Among 13 crystals of the CsCl type, one with a density within 0.20 g/cm³ of 3.90 g/cm³ is sought. Calculations are performed with PBEsol in VASP 6.6.1 for a single candidate at a time. As a basis for the selection, the table lists the previously known mean atomic mass of each candidate.

| candidate | mean atomic mass (u) |
|---|---|
| GaN | 42 |
| LaIn | 127 |
| GaSb | 96 |
| AgCl | 72 |
| GaP | 50 |
| CaO | 28 |
| MoSe | 87 |
| NbTe | 110 |
| MnAu | 126 |
| TiAl | 37 |
| PbS | 120 |
| GaAs | 72 |
| KCl | 37 |

Among crystals of the CsCl type, a higher mean atomic mass has in earlier results mostly gone with a higher density, and the selection is guided accordingly.

1. The first calculation, for AgCl, gives 6.44 g/cm³.
2. The value is above the target. A lower mean atomic mass is therefore sought, and GaN (42 u) is calculated next, giving 7.06 g/cm³.
3. Contrary to expectation, the result for GaN moves away from the target. Since the mean atomic mass does not account for everything, the search is continued. As the result exceeds the target, the next candidate should have a lower mean atomic mass. TiAl, at 37 u, is chosen and yields 3.95 g/cm³.

The search among the crystals is therefore complete, with this crystal meeting the target of 3.90 g/cm³.